The question is which of 12 crystals that contain titanium has a mean nearest-neighbour distance of 2.130 Å, within 0.020 Å. I answer it by calculating the candidates one after another with PBE+SOC in the unnamed plane-wave code. The following table lists the known mean atomic mass for each candidate.

| candidate | mean atomic mass (u) |
|---|---|
| HfTi2N3 (P-3m1) | 53 |
| TiGe (I-4m2) | 60 |
| TiPdSi (half-Heusler) | 61 |
| TiC (rock salt) | 30 |
| Hf3TiO8 (I-42m) | 59 |
| TiNiSi (half-Heusler) | 45 |
| HfTi2N3 (P2_1/m) | 53 |
| ZrHf2TiO8 (C222) | 52 |
| TiPtSi (half-Heusler) | 90 |
| KTi2BiO6 (Fm-3m) | 44 |
| TiSiC2 (P6_3mc) | 25 |
| Zr3TiO8 (I-42m) | 37 |

Earlier results for crystals that contain titanium indicate that the mean nearest-neighbour distance tends to be larger when the mean atomic mass is higher, so I chose candidates with this in mind. I started with Zr3TiO8. Its mean nearest-neighbour distance comes out as 1.988 Å. The value is below the target. I therefore chose TiNiSi, with its higher mean atomic mass of 45 u, and got 2.415 Å. A straight line through the last two results puts the target at a mean atomic mass of about 40 u. Of the remaining candidates, KTi2BiO6 comes nearest (44 u), and it gives 2.126 Å. I therefore ended the search here, since this is the crystal I set out to find.